Searching crystals that contain molybdenum for a wanted density of states near the Fermi level

Question: which of these 15 crystals that contain molybdenum reaches a density of states near the Fermi level of 1.03 states/eV per atom, within 0.03 states/eV per atom? We answer it with PBEsol in ABINIT, one candidate per run. Earlier calculations give the volume per atom of each candidate. The table lists them.

| candidate | volume per atom (Å³) |
|---|---|
| Ti2AlMo (Heusler) | 15.5 |
| WMoSi2C4 (P3m1) | 11.4 |
| HfMoSi2C4 (P3m1) | 12.1 |
| V5Mo3 (P4/mmm) | 13.7 |
| MoSi (Cmmm) | 14.1 |
| NbMoSiC (P-6m2) | 13.1 |
| WMo (Cmmm) | 15.6 |
| HfNbMoC (P-6m2) | 15.2 |
| AlCuWMo (F-43m) | 14.4 |
| HfNbMo2C2 (P3m1) | 13.4 |
| HfMoSi (P-62m) | 16.1 |
| TaVMoP3 (P-6) | 14.2 |
| TaMo5 (P2/m) | 15.7 |
| VMo3 (Fm-3m) | 14.7 |
| NbMo3 (Fm-3m) | 15.8 |

This rule holds for crystals that contain molybdenum in earlier results: if the volume per atom is larger, the density of states near the Fermi level is mostly higher too. It guides the search.

For TaVMoP3, the first candidate, the density of states near the Fermi level is 0.48 states/eV per atom. Too low. We move to a larger volume per atom and choose HfMoSi, whose volume per atom is 16.1 Å³. The result is 1.03 states/eV per atom. This value is close enough to 1.03 states/eV per atom. We have found our crystal.